For Y2VPO8 (I-4m2), we look for the biaxial strain in the (001) plane that brings the mean nearest-neighbour distance to 1.733 Å, to within 0.001 Å, using r2SCAN calculations in VASP 6.6.1. For this, the options are -3, -2, -1 and 0 %, with nothing outside that list.

We start at 0 %, which gives 1.739 Å. So far the result is too high, and stretching a crystal usually moves its atoms apart. That points to -1 %, and the run there gives 1.733 Å. That falls within tolerance, which finishes the search in two runs.